**The maximum zone-centre phonon frequency without LO shift of crystals with the rock-salt structure and the selection of a candidate**

Among 12 crystals with the rock-salt structure, the aim is to find one with a maximum zone-centre phonon frequency without LO shift of 116.83 cm⁻¹, within 10.00 cm⁻¹, calculating one candidate at a time with PBEsol in GPAW. Values of the mean nearest-neighbour distance, known from earlier calculations, are collected below for all candidates.

| candidate | mean nearest-neighbour distance (Å) |
|---|---|
| NaBr | 2.96 |
| NaCl | 2.79 |
| SbTe | 3.11 |
| AgF | 2.44 |
| LaS | 2.90 |
| MgTe | 2.95 |
| ZrO | 2.26 |
| AgCl | 2.72 |
| MgSn | 2.95 |
| MnSe | 2.62 |
| NiH | 1.84 |
| FeO | 2.13 |

Within crystals with the rock-salt structure, earlier results show that the maximum zone-centre phonon frequency without LO shift is mostly lower where the mean nearest-neighbour distance is larger. This tendency guides the selection. Starting with AgF, the calculation gives 191.11 cm⁻¹. Too high a result points to a larger mean nearest-neighbour distance, and MnSe, at 2.62 Å, is calculated next, yielding 192.48 cm⁻¹. Against the rule of thumb, MnSe lands further from the target, which shows that mean nearest-neighbour distance alone does not decide the outcome. The search goes on. With the value too high, LaS follows, having a larger mean nearest-neighbour distance of 2.90 Å. It gives 268.49 cm⁻¹. The result for LaS moved away from the target, against the rule of thumb, so mean nearest-neighbour distance is not all that counts. The search continues. To bring the value down, the next candidate is SbTe, whose mean nearest-neighbour distance is larger at 3.11 Å. The result is 125.21 cm⁻¹. The tolerance is satisfied, which identifies this crystal as the one the search was looking for.